**Finding the biaxial strain in the (001) plane that gives BaTaO3 (cubic perovskite) the density we want**

Which biaxial strain in the (001) plane gives BaTaO3 (cubic perovskite) a density of 9.069 g/cm³, to within 0.020 g/cm³? We find out by calculating with PBEsol in VASP. Here the calculations cover -3, -2, -1 and 0 % and no other settings.

Our first try is at 0 %, and it comes out at 8.937 g/cm³. Right now we are too low. Here the physics helps: stretching a crystal usually lowers its density. That points us to -1 %, which gives 9.067 g/cm³. We now hit 9.069 g/cm³ within the tolerance, which finishes the search after two runs.